For AlGaAsP (Pmm2), the question is which biaxial strain in the (001) plane gives a volume per atom of 21.2 Å³ within 0.1 Å³. It is answered with PET-MAD-S 1.6 calculations, run in UPET 0.3.1. Runs are possible at -3, -2, -1 and 0 %, and not at any setting in between.

The search starts at 0 %, with a result of 21.6 Å³. Here the value is too high, and stretching a crystal usually gives it more volume. This points to -1 % as the next setting, which yields 21.4 Å³. Following a straight line through the last two runs, the target lies near -2.0 %. The next run uses -2 %, the nearest setting, and gives 21.1 Å³. The target, 21.2 Å³, is reached within the tolerance, so the search ends.